Searching over the biaxial strain in the (001) plane for a wanted density of Sr3Ti2SnO9 (P4/mmm)

Here we search for the biaxial strain in the (001) plane that gives Sr3Ti2SnO9 (P4/mmm) a density of 5.25 g/cm³, to within 0.02 g/cm³. The calculations are done with PBE, using VASP. It helps to know from the start that runs are possible only at 0, +1.5, +3 and +4.5 % and at no setting in between.

As a starting point we choose +4.5 %, and the calculation gives 5.03 g/cm³.

The value so far is too low. We know that stretching a crystal usually lowers its density, so the next setting should lie on the side this points to. We try +3 %, which gives 5.15 g/cm³.

If we draw a straight line through the last two results, it meets the target at roughly +1.8 %. We take the closest available setting, +1.5 %, and get 5.26 g/cm³.

That result lies within the tolerance, and we can stop here. The search took three runs.

For reference, here are all the runs from this example, listed in the order they were made.

```
strain (%)  density (g/cm³)
4.5                    5.03
3                      5.15
1.5                    5.26
```